### Selection from crystals of four elements by band gap

Which of 8 crystals of four elements has a band gap of 5.109 eV, within 0.200 eV? Candidates were calculated one at a time with r2SCAN+D3(BJ)-ATM in the unnamed code. The structures used here came from an earlier relaxation with r2SCAN.

Each candidate's mean atomic mass, known beforehand, is given in the table below.

```
candidate,mean atomic mass (u)
MgAlGaO4 (Cm),26
YScNb2O8 (I-4),37
Lu2ScAlO6 (C2/m),52
Zr2SiGeO8 (I-4m2),34
Ga2In2AsN3 (R3m),61
K2TaNbO6 (Cm),45
Ba2TiRuO6 (P4/mmm),52
ScZnGaO4 (R3m),35
```

Among crystals of four elements, earlier results had shown that the band gap was mostly smaller where the mean atomic mass was higher. The candidates were picked with this in mind. YScNb2O8 came first and gave a band gap of 3.974 eV. Being too low, the result pointed to a lower mean atomic mass. Zr2SiGeO8 (34 u) was calculated next and gave 5.235 eV. Zr2SiGeO8 met the target of 5.109 eV with 5.235 eV, after two runs.